**Search over strain along [110] under uniaxial stress for a prescribed density in Sr2TiSnO6 (Fm-3m)**

Calculations with PBEsol in GPAW 26.7.0 were used to find the strain along [110] under uniaxial stress that brings the density of Sr2TiSnO6 (Fm-3m) to 5.761 g/cm³ within 0.007 g/cm³. Calculations are available only at -1.2, 0, +1.2 and +2.4 %.

The search starts at -1.2 %, with a result of 5.809 g/cm³. The value obtained so far is too high, and stretching a crystal usually lowers its density. The search therefore moved to +1.2 %, where the result is 5.743 g/cm³. The last two results, connected by a straight line, meet the target at about +0.5 %. At 0 %, the closest available setting, the result is 5.776 g/cm³. The target of 5.761 g/cm³ lies between the results for the neighbouring settings 0 % and +1.2 %, but neither is within the tolerance. The closest is 0 %, with 5.776 g/cm³. Linear interpolation between the two results reaches the target at about +0.5 %.